Using PBEsol+D3(BJ) in GPAW, runs at several settings of the biaxial strain in the (001) plane are made until the band gap of InAlN2 (I-42d) lies within 0.010 eV of 1.187 eV. The available settings are limited to 0, +1.2, +2.4 and +3.6 %.

The first run, at 0 %, gives 1.438 eV. The value from the first run, at the end of the range, is too high. The search therefore continues on the one remaining side with +2.4 %, which yields 1.258 eV. A linear estimate from the last two runs places the target near +3.3 %. The closest setting that can be run is +3.6 %, and it gives 1.183 eV. With this result inside the tolerance, the search is complete after three runs.